Using PBE in SIESTA, we calculate the density of 11 crystals of space group Fm-3m that contain oxygen one by one until a value of 6.25 g/cm³, within 0.05 g/cm³, turns up. The mean atomic mass of each candidate is already known and listed below:

```
candidate  mean atomic mass (u)
BaSrZr2O6                 50.34
Ba2LaNbO6                 60.25
Ba2ZrSnO6                 58.06
Ca2TiReO6                 41.02
TiRePb2O6                 74.45
Ba2TiNbO6                 51.14
Ba2YNbO6                  55.25
Ba2ScNbO6                 50.85
Ba2NbRuO6                 56.46
BaTi2SnO6                 44.78
Ba2TiPbO6                 62.57
```

Among crystals of space group Fm-3m that contain oxygen, a higher mean atomic mass has mostly gone with a higher density in earlier results, and this guides which candidate we try. The first candidate is Ba2ZrSnO6, with a density of 6.44 g/cm³. The value is above the target. A lower mean atomic mass is therefore sought, and Ba2NbRuO6 (56.46 u) is calculated next, giving 6.91 g/cm³. Ba2NbRuO6 does not follow the rule of thumb: its result lies further from the target. Other things besides the mean atomic mass matter, and the search continues. Since the value was too high, Ba2TiNbO6 was calculated next, its mean atomic mass of 51.14 u being lower. The result was 6.25 g/cm³. This is the crystal we were looking for, so the search ends here.